The net spin moment per atom of Fe3Se4 (C2/m) as a function of strain along [100] under uniaxial stress, and where it hits the target

This search concerns Fe3Se4 (C2/m): which strain along [100] under uniaxial stress gives a net spin moment per atom of 0.283 μB, within 0.020 μB? Each run is a PBEsol calculation in VASP 6.6.1. Only the settings -3, -2, -1 and 0 % are available, so the search is limited to these values.

Run one is at 0 %. It gives 0.421 μB. The value from the first run, made at the extreme setting, is too high. With only one direction left, we take -2 % next. The result is 0.291 μB. The value lies within the tolerance of the target, so no further runs are needed.